### Picking out one of the crystals that contain nitrogen by its static permittivity

The goal is a static permittivity of 19.97, with a tolerance of 1.00, among 16 crystals that contain nitrogen. We work through them one by one with PBEsol calculations in the unnamed plane-wave code.

So before starting, here is the band gap of each candidate, as found in earlier calculations.

| candidate | structure | band gap (eV) |
|---|---|---|
| CdCN2 | R-3m | 2.283 |
| Sc2GaIn2N5 | Cm | 1.679 |
| B2PN | Cm | 1.823 |
| Al3InN4 | P-43m | 2.462 |
| Ge3N4 | P6_3/m | 2.087 |
| Al3InN4 | Cm | 2.215 |
| Si3N4 | P6_3/m | 4.188 |
| Y2ScGaN4 | Pm | 1.548 |
| CuCSN | R3m | 2.079 |
| Zr5HfN8 | I-4 | 1.442 |
| Zr2HfSi3N8 | P1 | 2.504 |
| ZrZnN2 | P3m1 | 2.065 |
| Si2CN4 | P2_1/m | 2.006 |
| In2C3N6 | R-3c | 2.151 |
| Si2N2O | Cmc2_1 | 4.939 |
| Sc2AlIn2N5 | Cm | 1.830 |

The choice is guided by earlier results for crystals that contain nitrogen, in which a larger band gap mostly came with a lower static permittivity.

First we calculate Si3N4. The result is 8.27.

We're under the target, so the next candidate should have a smaller band gap. Zr2HfSi3N8 has 2.504 eV, and it comes out at 20.51.

That meets the target of 19.97 within the tolerance, so this crystal is the answer. The search took two runs.